### Finding the pressure that gives BN (zinc blende) a chosen volume per atom

Wanted is the pressure at which the volume per atom of BN (zinc blende) comes to 5.77 Å³, give or take 0.02 Å³. The answer comes from calculations with PBEsol in the unnamed code. Runs are possible only at -2, -1, 0, 0.9, 2.1, 9, 15, 22.5 and 30 GPa.

The search begins at 0 GPa, which gives 5.86 Å³. So far the value is too high. It is known that pressure lowers the volume per atom. This points to 15 GPa as the next setting. The result is 5.65 Å³. A straight line through the last two runs reaches the target near 6.43 GPa. The nearest available setting is 9 GPa, which gives 5.73 Å³. The runs at 0 GPa and 9 GPa bracket the target. The next run is at 2.1 GPa, which lies between the two. It gives 5.83 Å³. No setting meets the target. The target 5.77 Å³ falls between the results for 2.1 GPa and 9 GPa, which are neighbours. Both miss the tolerance. The nearer one is 9 GPa, at 5.73 Å³. Linear interpolation gives about 6.24 GPa.